The task was to find the share of Sb replaced by As at which the lattice parameter c of AlGa4Sb5 (Imm2) reached 5.84 Å, within 0.02 Å. This was answered with calculations using r2SCAN in GPAW. Runs were limited to 0, 40, 60, 80 and 100 %, and the answer was sought among these settings only.

At 0 %, the first calculation gave 6.13 Å. The first result, obtained at the end of the available range, was too high. Only one direction was left to search, and 40 % was tried next. It gave 5.95 Å. Drawing a straight line through the last two results gave about 64 % for the target. The run at 60 %, the nearest possible setting, gave 5.85 Å. This was within the tolerance, and the search ended there.